The aim is a change in volume per atom of -0.91 % (within 0.10 %) among 12 arsenic-doped crystals. PBE calculations in the unnamed code treat one candidate at a time. The table below lists the distance to the site's neighbours of each candidate, known from earlier calculations.

| candidate | crystal structure | defect | mean distance to neighbours (Å) |
|---|---|---|---|
| Si5C | C2/m | As-doped, cell of 36 atoms | 2.146 |
| ZnCd3SeS3 | Pmm2 | As-doped, cell of 32 atoms | 2.562 |
| CdHgTeSe | R3m | As-doped, cell of 28 atoms | 2.615 |
| NiGe | Pnma | As-doped, cell of 32 atoms | 2.425 |
| ZrCuSi2 | P4/nmm | As-doped, −1% biaxial strain in the (001) plane, cell of 32 atoms | 2.491 |
| W3MoSi8 | Cmmm | As-doped, cell of 36 atoms | 2.665 |
| La5Sb3 | P6_3/mcm | As-doped, cell of 32 atoms | 3.469 |
| Pb4TeSeS2 | R3m | As-doped, cell of 32 atoms | 3.015 |
| SnP2O7 | P-1 | As-doped, cell of 40 atoms | 2.277 |
| Mg2Zn3SnSe3S3 | P31m | As-doped, cell of 36 atoms | 2.529 |
| SiO2 | P6_322 | As-doped, cell of 36 atoms | 2.273 |
| Al2S3 | P6_1 | As-doped, cell of 30 atoms | 2.530 |

Among arsenic-doped crystals, a larger distance to the site's neighbours has mostly gone with a smaller change in volume per atom in earlier results. The choice of candidates follows this trend. First in line is As-doped W3MoSi8, with a change in volume per atom of 0.69 %. Next is As-doped Pb4TeSeS2, whose distance to the site's neighbours of 3.015 Å is larger. Its result is -0.85 %. Since this agrees with the target of -0.91 %, the search ends with this crystal.